Here 13 crystals that contain strontium are searched for a mean nearest-neighbour distance of 2.1682 Å, within 0.0300 Å. PBEsol runs in VASP 6.6.1 take them one after another. Each candidate comes with a known mean atomic mass, as follows:

| candidate | mean atomic mass (u) |
|---|---|
| SrPb3Te4 (Pm-3m) | 152 |
| Sr3Hf2TaO9 (P4/mmm) | 63 |
| SrNbO3 (cubic perovskite) | 46 |
| SrSc2ZrO6 (P4/mmm) | 36 |
| SrTi2SnO6 (P4mm) | 40 |
| Ba3Sr2CdO6 (Pmmm) | 66 |
| SrVSi2Sn2 (Amm2) | 72 |
| Sr2SeSO2 (Cc) | 53 |
| Sr2FeCoO6 (Fm-3m) | 39 |
| BaSrNiSbO6 (F-43m) | 50 |
| SrCaNF (R3m) | 40 |
| SrZrPt2Bi2 (R3m) | 164 |
| Sr2MoO4 (I4/mmm) | 48 |

For crystals that contain strontium, a higher mean atomic mass has mostly come with a larger mean nearest-neighbour distance in earlier results, and the choice uses this.

To begin, SrTi2SnO6 was calculated. It gives 2.0133 Å. To bring the value up, the next candidate has a higher mean atomic mass: Sr2SeSO2 (53 u). It returns 2.0162 Å. Below target, so SrVSi2Sn2 is chosen for its higher mean atomic mass of 72 u. It yields 2.7266 Å. A straight line through the last two results puts the target at a mean atomic mass of about 57 u. Closest among those left is Sr3Hf2TaO9 (63 u), which gives 2.1943 Å. That matches 2.1682 Å within the tolerance, so this is the crystal.